Among 12 crystals that contain tungsten, a crystal with a maximum zone-centre phonon frequency without LO shift of 352.51 cm⁻¹ (tolerance 30.00 cm⁻¹) is sought. Candidates are calculated one after the other with PBE using CP2K. Each candidate is listed with its mean atomic mass, which is known beforehand.

```json
[
  {"candidate": "TaW2", "structure": "I4/mmm", "mean atomic mass (u)": 182.9},
  {"candidate": "TaW2Mo", "structure": "Pmmm", "mean atomic mass (u)": 161.1},
  {"candidate": "ZrWTe8", "structure": "P422", "mean atomic mass (u)": 129.6},
  {"candidate": "Al3W2", "structure": "Fmmm", "mean atomic mass (u)": 89.7},
  {"candidate": "WMo2", "structure": "P-3m1", "mean atomic mass (u)": 125.2},
  {"candidate": "WMo", "structure": "Cmmm", "mean atomic mass (u)": 139.9},
  {"candidate": "WC", "structure": "zinc blende", "mean atomic mass (u)": 97.9},
  {"candidate": "WGe", "structure": "WC type", "mean atomic mass (u)": 128.2},
  {"candidate": "WO3", "structure": "P4/nmm", "mean atomic mass (u)": 58.0},
  {"candidate": "WN", "structure": "WC type", "mean atomic mass (u)": 98.9},
  {"candidate": "TiAlRuW", "structure": "F-43m", "mean atomic mass (u)": 89.9},
  {"candidate": "SrWO4", "structure": "I4_1/a", "mean atomic mass (u)": 55.9}
]
```

Earlier results for crystals that contain tungsten show that a higher mean atomic mass mostly goes with a lower maximum zone-centre phonon frequency without LO shift. This is used to guide the choice of candidates.

1. For TiAlRuW, the first candidate, a maximum zone-centre phonon frequency without LO shift of 319.89 cm⁻¹ is calculated.
2. The value falls short of the target. Next, Al3W2 is chosen for its lower mean atomic mass (89.7 u), and 346.93 cm⁻¹ is obtained.

This crystal is accordingly taken as the one that was looked for, and no further crystals are examined.